Tuning the density of InSe (C2/m) through the share of Se replaced by S

This study searches for the share of Se replaced by S that brings the density of InSe (C2/m) to 5.15 g/cm³, to within 0.04 g/cm³, using r2SCAN+D3(BJ) calculations in VASP. Only the settings 0, 25, 50, 75 and 100 % were available for the runs.

We start at 75 %, where the calculation yields 5.36 g/cm³. The result exceeds the target, and one run is not enough to tell which way to go. At 50 %, the second run yields 5.57 g/cm³. A linear estimate from the last two results places the target near 100 %, so the next run is at 100 %, the closest available setting. It yields 5.16 g/cm³. This meets the target of 5.15 g/cm³ within the tolerance, so the search stops after three runs.